What strain along [0001] under uniaxial stress brings the density of Ba3SrNb2O9 (P-3m1) to 5.96 g/cm³, within 0.01 g/cm³? This was settled by calculations with PBEsol, using Quantum ESPRESSO. Calculations are restricted to the settings -2, -1, 0, +1 and +2 %, and no others can be run.

At +2 %, the first run gave 5.87 g/cm³. So far the value is too low. The next setting, +1 %, was picked on the side indicated by the fact that stretching a crystal usually lowers its density, and it gave 5.90 g/cm³.

The last two runs, joined by a straight line, reach the target at about -1.0 %. The run at -1 %, the nearest available setting, gave 5.96 g/cm³. This lies within the tolerance, and the search was stopped after three runs.